**Biaxial strain in the (0001) plane and the density of Zn2TeSe (R3m)**

The task is to find the biaxial strain in the (0001) plane that brings the density of Zn2TeSe (R3m) to 5.61 g/cm³. A deviation of up to 0.01 g/cm³ is accepted. We use LDA in SIESTA. The available settings are 0, +0.5, +1 and +1.5 %. No others can be used.

The search begins at +0.5 %, with a result of 5.57 g/cm³. A value that is too low calls for a change of setting. Since stretching a crystal usually lowers its density, the change went toward 0 %. This gave 5.61 g/cm³. This is close enough to the target of 5.61 g/cm³. The search stops here.